# Matching a wanted band gap within a set of crystals of three elements

In this section, 11 crystals of three elements were searched for one with a band gap of 2.93 eV to within 0.20 eV. The runs were made one after another with r2SCANh in VASP. All structures used here had first been relaxed with PBE. The values of the mean atomic mass, known in advance for each candidate, are collected below.

```
candidate  structure  mean atomic mass (u)
ScAl3N4           Pm                 22.74
Li2ClF        P4/mmm                 17.08
NaVO3           C2/c                 24.39
ZrSiO4       P-42_1m                 30.55
In4As3P        P-43m                 89.38
Al2GaSb3        P3m1                 81.49
HfSiO4       P-42_1m                 45.10
Ga2PN          P-4m2                 46.11
ZnSnAs2        I-42d                 83.48
LuYO3            R32                 62.37
Sc2PbS4         Pnma                 60.76
```

Among crystals of three elements, a higher mean atomic mass had mostly gone with a smaller band gap in earlier results. The choice of candidates followed this trend.

1. A first calculation, for Li2ClF, gave a band gap of 8.11 eV.
2. This was too high, so a crystal with a higher mean atomic mass was taken next: LuYO3, whose mean atomic mass was 62.37 u. It gave 5.70 eV.
3. Since the result was too high, the search moved to In4As3P, a crystal with a higher mean atomic mass of 89.38 u. Its value was 0.53 eV.
4. A linear estimate from the last two results placed the target near a mean atomic mass of 76.84 u. The closest remaining candidate was Al2GaSb3, with 81.49 u, which gave 1.19 eV.

After four runs, the search was brought to a close with no crystal found. The results gathered up to that point, read according to the guiding rule, placed the mean atomic mass of the sought crystal between 62.37 u and 81.49 u. No remaining candidate had a value in that interval, and the closest result had been 1.19 eV for Al2GaSb3.